### GaInAsP (P3m1): setting in-plane stress by biaxial strain in the (0001) plane

Target for GaInAsP (P3m1): in-plane stress of -1.6 GPa, tolerance 0.3 GPa. The setting varied is biaxial strain in the (0001) plane. Calculations use GFN1-xTB in tblite. Only -2.4, -1.2, +1.2 and +2.4 % are open for calculation.

First run at +2.4 % gives 2.7 GPa. As more stretching needs more tensile stress, a value that is too high calls for a step toward +1.2 %. That run gives 1.4 GPa. Drawing a line through the last two results gives about -1.6 %. At -1.2 % the result is -1.5 GPa. This result is close enough to -1.6 GPa, and the search ends.